### Searching crystals of three elements for a wanted maximum zone-centre phonon frequency without LO shift

Which of 14 crystals of three elements has a maximum zone-centre phonon frequency without LO shift of 405.2 cm⁻¹, within 20.0 cm⁻¹? To find out, we run MACE-MPA-0 calculations in MACE, one candidate per run. We can write down the bulk modulus for each candidate, since earlier calculations already give it:

\begin{tabular}{lr}
\hline
candidate & bulk modulus (GPa) \\
\hline
SrInGe (Pnma) & 36.1 \\
Al3Ni2Cu2 (C2/m) & 133.6 \\
CoAgSn2 (P-3m1) & 75.5 \\
MnCrSe2 (Imm2) & 56.6 \\
Ti2GaCu (I4/mmm) & 108.7 \\
Hf2MnNi (P4/mmm) & 132.8 \\
Y2Sc2O (P4/mmm) & 74.7 \\
MgSnN2 (P3m1) & 116.3 \\
Ca3Zn2O5 (R-3m) & 128.0 \\
Mg3Zn2O5 (R-3m) & 159.3 \\
CaMg4Sc (P-6m2) & 35.9 \\
TaCrN (P4/nmm) & 267.6 \\
NbMoB4 (Pmmm) & 267.8 \\
Zr3RuN4 (I4/mmm) & 226.7 \\
\hline
\end{tabular}

Here is what guides the choice: among crystals of three elements, a higher bulk modulus mostly goes with a higher maximum zone-centre phonon frequency without LO shift, going by earlier results.

1. We start with Zr3RuN4, whose maximum zone-centre phonon frequency without LO shift comes out as 356.5 cm⁻¹.
2. The result lies below the target. The next candidate therefore has a higher bulk modulus, namely TaCrN at 267.6 GPa, and gives 407.4 cm⁻¹.

Here we have it: this crystal is the one we wanted.